**Among films with (001) faces, a crystal with the right ionisation energy**

Which of 13 films with (001) faces has an ionisation energy of 4.2 eV, within 0.1 eV? To find out, the ionisation energy is calculated with LDA in GPAW 26.7.0, one candidate at a time. These calculations started from structures already relaxed with r2SCAN. For every candidate, the band gap is known from previous calculations, as the following table shows.

| candidate | crystal structure | film | band gap (eV) |
|---|---|---|---|
| MgGeO2(001) | Pnma | 15.1 Å | 1.523 |
| ZrGeO4(001) | I4_1/a | 10.5 Å | 3.640 |
| BaTeO3(001) | P2_1/m | 13.5 Å | 2.675 |
| Cs2Se(001) | Pnma | 21.4 Å | 1.531 |
| PbF2(001) | Pnma | 15.3 Å | 4.179 |
| SiGeO4(001) | P-42_1m | 16.7 Å | 1.007 |
| CsClO4(001) | F-43m | 16.2 Å | 5.384 |
| Pb2TeSe(001) | C2/m | 14.5 Å | 0.561 |
| HfO2(001) | P4_2/mnm | 9.6 Å | 3.873 |
| AlN(001) | rock salt | 10.1 Å | 3.457 |
| CdSb(001) | Pbca | 8.5 Å | 0.750 |
| HfSnO4(001) | P2_1/c | 10.7 Å | 2.220 |
| Si3Sn(001) | Cmcm | 8.0 Å, H-capped | 1.096 |

Among films with (001) faces, the band gap and the ionisation energy tend to rise together in earlier results, so a larger band gap points to a higher ionisation energy. This helps decide where to look.

1. The search starts with ZrGeO4(001), which gives 7.8 eV.
2. Being too high, the result points towards a smaller band gap, so Pb2TeSe(001) is tried next. Its band gap is 0.561 eV, and it yields 4.2 eV.

With that, the target of 4.2 eV is met within the tolerance, and the search has found its crystal after two runs.